## Adjusting pressure to reach a target band gap for TiNiSi (half-Heusler)

Using HSE06 in VASP 6.6.1, I search for the pressure that gives TiNiSi (half-Heusler) a band gap of 1.065 eV, with a tolerance of 0.006 eV. The geometries come from a prior relaxation carried out with PBEsol. In this workflow I am limited to the settings 0, 5, 10 and 15 GPa.

My first run is at 0 GPa and gives 1.050 eV. Because the first run, at the end of the range, gave a value that was too low, I could only move in one direction. I chose 5 GPa and obtained 1.065 eV. This result is close enough to the target of 1.065 eV, and I end the search after two runs.